**Identification of a crystal with the required volume per atom among crystals of four elements**

Among 12 crystals of four elements, one with a volume per atom of 12.48 Å³ within 0.60 Å³ is searched for. Each candidate is calculated in turn with PBEsol using VASP 6.6.1. The candidates are listed with their known mean atomic mass.

| candidate | mean atomic mass (u) |
|---|---|
| Si3Ge5Pb3C (P3m1) | 90 |
| MnCo2NiB2 (Cm) | 42 |
| GeSnPb7C7 (P3m1) | 108 |
| Al2Ga2In3As7 (R3m) | 76 |
| NbAlWC (P-3m1) | 79 |
| CrMoCN (P-6m2) | 43 |
| Cu3Ag3SnP (Pmm2) | 83 |
| Mg4CdSe3S2 (I-4m2) | 51 |
| HfCoIr2Si4 (Pm) | 92 |
| Hf2WSiO8 (R3m) | 58 |
| MnFe2Ni7Pd2 (P4mm) | 66 |
| LaInNi2O6 (R3) | 47 |

For crystals of four elements, earlier calculations indicate that the volume per atom is mostly larger where the mean atomic mass is higher. Candidates are selected with this in mind.

The search starts with Hf2WSiO8, for which 25.46 Å³ is obtained. This is too high, so a crystal with a lower mean atomic mass is taken next: CrMoCN, with 43 u. It gives 8.99 Å³. A straight line through the last two results puts the target at a mean atomic mass of about 46 u. LaInNi2O6 comes nearest among those left (47 u) and gives 10.69 Å³. The linear estimate based on the last two results is a mean atomic mass of 51 u. Mg4CdSe3S2, with 51 u, is the closest candidate left, and 25.03 Å³ is obtained. No crystal meeting the target of 12.48 Å³ was found. The results and the search rule place the required mean atomic mass in the interval from 47 u to 51 u, and this interval is not reached by any candidate not yet computed. The result closest to it was that of LaInNi2O6, with 10.69 Å³.